### Finding the biaxial strain in the (100) plane at which IrRu3 (Imm2) reaches a chosen strain normal to the plane

This part asks at which biaxial strain in the (100) plane the strain normal to the plane of IrRu3 (Imm2) comes to 1.1 %, with a tolerance of 0.1 %. To answer this, calculations were run with PBEsol in VASP. Calculations can only be carried out at the following settings: -1.6, -0.8, +0.8 and +1.6 %.

Starting at +1.6 %, the calculated value is -0.9 %. Because a crystal that is stretched in a plane usually gets thinner across it, and the value at this point is too low, it makes sense to move to +0.8 %. This run gave -0.5 %. The last two results suggest, using a straight line, that the target lies at about -2.40 %. The run at -1.6 %, the nearest available setting, gives 1.1 %. This is within the tolerance of the target, so the search ends here.

To make the steps easier to follow, every run described above is listed in the table below in the order it was made.

| strain (%) | normal strain (%) |
|---|---|
| 1.6 | -0.9 |
| 0.8 | -0.5 |
| -1.6 | 1.1 |